The task: find, among 10 crystals of space group Pnma that contain oxygen, a crystal whose minimum direct gap comes within 0.2 eV of 4.1 eV. VASP 6.6.1 computes one candidate after the other with HSE06. The structures come from an earlier relaxation with PBEsol. The following table gives the known mean atomic mass of each candidate.

| candidate | mean atomic mass (u) |
|---|---|
| ScAlO3 | 23.99 |
| Al2SnO5 | 31.58 |
| Al2GeO5 | 25.82 |
| SiO2 | 20.03 |
| La2Se2O | 90.35 |
| LiO | 11.47 |
| Y2Se2O | 70.35 |
| ScBiO3 | 60.39 |
| Al2SiO5 | 20.26 |
| NbPO5 | 29.12 |

Earlier data on crystals of space group Pnma that contain oxygen suggest that the mean atomic mass and the minimum direct gap move apart: a higher mean atomic mass mostly comes with a smaller minimum direct gap. The choice of candidates follows this.

First up is Al2SiO5, yielding 7.2 eV. That is too high, so we pick a crystal with a higher mean atomic mass: ScBiO3, with 60.39 u. It gives 4.0 eV. This is the crystal the search is after, found after two runs.